Finding the pressure that gives Al2O3 (R-3c) a chosen lattice parameter c

For Al2O3 (R-3c), the lattice parameter c should reach 12.76 Å, within 0.01 Å. The pressure needed is found with PBEsol in VASP. Calculations are available only at 0, 5, 10 and 15 GPa.

At 0 GPa, the first run gives 13.01 Å.

5 GPa comes next and gives 12.92 Å. It was chosen because the value so far is too high and pressure usually shortens the lattice parameters.

By a straight line through the last two points the target lies at about 13.9 GPa. The run at 15 GPa, nearest to it, gives 12.76 Å.

That lies close enough to the target of 12.76 Å, and the search stops here.